At which thickness of a film with (100) faces does ZnGeN2 (Pna2_1) have a surface energy of 1.529 J/m², within 0.003 J/m²? We answer this question with PET-OMat-S calculations in UPET. Our runs are limited to the settings 5.4, 8.2, 10.9 and 13.6 Å.

We start at 10.9 Å and obtain 1.522 J/m². Because the result is too low and one run gives no direction, we add a run at 13.6 Å, which yields 1.529 J/m². Since the value is within the tolerance, the search ends.